The question addressed here is at which strain along [0001] under uniaxial stress the uniaxial stress of CdTe (wurtzite) equals -0.296 GPa to within 0.060 GPa. Calculations with SCAN in VASP 6.6.1 are used to answer it. The available runs are restricted to the settings -1, -0.5, +0.5 and +1 %.

Starting at -1 %, the calculation returns -0.525 GPa. It is known that more stretching needs more tensile stress. With the present value too low, the appropriate next setting is -0.5 %, and it gives -0.318 GPa. The result agrees with the target of -0.296 GPa within the tolerance, so no further run is needed.